Sought: which of 11 crystals that contain aluminium has a band gap of 1.635 eV, within 0.100 eV. The band gap is calculated with RPBE in Quantum ESPRESSO, one candidate at a time.

Earlier calculations give the following values of volume per atom for the candidates.

```
candidate  structure  volume per atom (Å³)
GaAlN2          P3m1                11.386
TiAl5CoW      P4/mmm                14.958
Al3RhRu2       P-3m1                13.719
Al2InBN4       P-42m                10.579
Al2RhIr       P4/mmm                13.835
AlBN2           P3m1                 8.446
NbAlO4         P-4m2                10.259
Al2RhRu       P4/mmm                13.713
AlRu       CsCl type                13.753
AlIn3N4         P3m1                14.894
YAlN2           P3m1                14.717
```

Among crystals that contain aluminium, a larger volume per atom has mostly gone with a smaller band gap in earlier results. The choice is guided by this.

1. First candidate: Al2RhIr. Result: 0.000 eV.
2. Too low. Next comes AlBN2, whose volume per atom is smaller (8.446 Å³). Result: 4.330 eV.
3. The last two results, joined by a straight line, point to a volume per atom of about 11.800 Å³. Nearest among those left is GaAlN2 (11.386 Å³), which gives 2.677 eV.
4. From a straight line through the two latest results, a volume per atom of about 13.239 Å³ is expected to meet the target. Al2RhRu, with 13.713 Å³, is nearest among the remaining ones. Result: 0.000 eV.

The search ends without a match. From the results so far and the rule of the search, the wanted crystal should have a volume per atom between 11.386 Å³ and 13.713 Å³, but none of the untried candidates falls in that range. The closest result was that of GaAlN2, at 2.677 eV.